Picking a crystal from the crystals of four elements by its maximum zone-centre phonon frequency without LO shift

Goal: among 9 crystals of four elements, one with a maximum zone-centre phonon frequency without LO shift of 703.35 cm⁻¹, within 20.00 cm⁻¹. I run MACE-MPA-0 in MACE on the candidates one after the other. I collected the mean nearest-neighbour distance of the candidates from earlier calculations:

| candidate | mean nearest-neighbour distance (Å) |
|---|---|
| HfMoTe2Se2 (P2/m) | 2.6691 |
| CaGeSn2O6 (P4/mmm) | 2.1920 |
| SrHgPI (Pmm2) | 2.8374 |
| Hf2TlSbO6 (Amm2) | 2.1210 |
| Al3In2As3N2 (R3m) | 2.2625 |
| Ba2GaOsO6 (Fm-3m) | 2.1866 |
| Mg2ZrTiO6 (I4/m) | 2.0286 |
| Sc2ZrPbO6 (R32) | 2.0752 |
| HfNb2VN4 (Pmm2) | 2.1716 |

Among crystals of four elements, a larger mean nearest-neighbour distance has mostly gone with a lower maximum zone-centre phonon frequency without LO shift in earlier results, so I let that guide the choice.

1. I started with Ba2GaOsO6 and got 676.39 cm⁻¹.
2. That falls short, so I went to a smaller mean nearest-neighbour distance with HfNb2VN4 (2.1716 Å): 573.66 cm⁻¹.
3. With HfNb2VN4 the result got further from the target, so the mean nearest-neighbour distance alone does not decide it. To bring the value up I chose Mg2ZrTiO6, whose mean nearest-neighbour distance of 2.0286 Å is smaller. Its result is 885.44 cm⁻¹.
4. A straight line through the last two results puts the target at a mean nearest-neighbour distance of about 2.1121 Å. Among those left, Hf2TlSbO6 comes nearest (2.1210 Å), and it gives 698.39 cm⁻¹.

This is within tolerance, so the search ends here after four runs.